The aim is to find the pressure at which ScAl3N4 (Pm-3m) has a band gap of 2.10 eV, to within 0.01 eV. Runs are made with PW91 in VASP 6.6.1. Possible runs are restricted to the settings 0, 4, 8 and 12 GPa.

Run 1 is at 8 GPa. It gives 2.05 eV. This is too low, and one run does not show which way to go, so a second run is made at 0 GPa. It gives 2.10 eV. The result falls within the tolerance. No further runs are needed.